At which strain along [100] under uniaxial stress does BaSrTi2O6 (I4mm) have a volume per atom of 12.318 Å³, within 0.010 Å³? Calculations with PBEsol in VASP provide the answer. We cannot choose the setting freely, because runs are possible only at 0, +1.5, +3 and +4.5 %.

The search begins at 0 %, where the value is 12.247 Å³. As stretching a crystal usually gives it more volume, and the present value is too low, the search moves towards +1.5 %. With this setting we obtain 12.322 Å³. At +1.5 % the result is 12.322 Å³, which meets the target of 12.318 Å³ after two runs. If we interpolate between the runs, the value 12.318 Å³ itself is reached at roughly +1.42 %.